**Setting the volume per atom of LaCrGe3 (P6_3/mmc) by adjusting the biaxial strain in the (10-10) plane**

The question here is at which biaxial strain in the (10-10) plane the volume per atom of LaCrGe3 (P6_3/mmc) reaches 20.16 Å³, to within 0.09 Å³. We answer it with PET-OMat-S calculations in UPET. Any answer must be taken from the settings that can actually be run, which are -3, -1.5, 0, +1.5 and +3 %.

At +1.5 %, the first value obtained is 19.71 Å³.
The current value is too low. It is known that stretching a crystal usually gives it more volume, so +3 % is the sensible next step. The run at +3 % gives 20.16 Å³.
The result lies within the tolerance, which ends the search after two runs.